How the biaxial strain in the (100) plane sets the volume per atom of CoNiGe2 (Pmc2_1)

At what biaxial strain in the (100) plane does the volume per atom of CoNiGe2 (Pmc2_1) reach 13.411 Å³, to within 0.010 Å³? Calculations with CHGNet 0.3.0 in the chgnet package answer the question. The calculations can only be run at a fixed set of settings, however: -2, -1, 0, +1 and +2 %.

At 0 %, the starting point, the result is 13.449 Å³. Because stretching a crystal usually gives it more volume, a value that is too high points towards -2 %. Running that setting yields 13.308 Å³. Drawing a straight line through the two most recent results puts the target near -0.5 %. We run at -1 %, the closest setting on offer, and get 13.382 Å³. Neither -1 % nor 0 % will do, although the target of 13.411 Å³ sits between their results. These are neighbouring settings, so nothing in between is available. The best that can be offered is -1 %, at 13.382 Å³, while a linear estimate places the ideal setting near -0.6 %.